Choice of a crystal among crystals that contain zirconium by volume per atom

Among 13 crystals that contain zirconium, which one reaches a volume per atom of 10.82 Å³ within 0.20 Å³? Rigid-ion Morse calculations in LAMMPS test one candidate at a time.

The table lists the known mean atomic mass of every candidate.

```
candidate	mean atomic mass (u)
ZrSnO4 (C2/m)	45.7
ZrTiAl4O10 (Amm2)	25.4
Sc2ZrSiO7 (Cmc2_1)	29.2
Zr3TiO8 (I4/mmm)	37.5
ZrGe3O8 (C222)	36.4
ZrSiSn2O8 (Cm)	40.4
ZrGeO4 (Cmmm)	38.0
ZrTiO4 (P2_1/c)	33.8
BaZrO3 (cubic perovskite)	55.3
Mg4ZrGeO8 (I-4)	27.8
Zr3GeO8 (Cmmm)	39.5
ZrSi3O8 (P2/m)	25.3
Ba3ZrSn2O9 (P4/mmm)	59.0
```

The search is guided by a trend seen in earlier results for crystals that contain zirconium: where the mean atomic mass is higher, the volume per atom is mostly larger as well.

Starting with Zr3GeO8, the result is 11.90 Å³.

To lower the result, a crystal with a lower mean atomic mass is taken: Zr3TiO8 (37.5 u). Its result is 10.79 Å³.

With 10.79 Å³, Zr3TiO8 meets the target of 10.82 Å³ after two runs.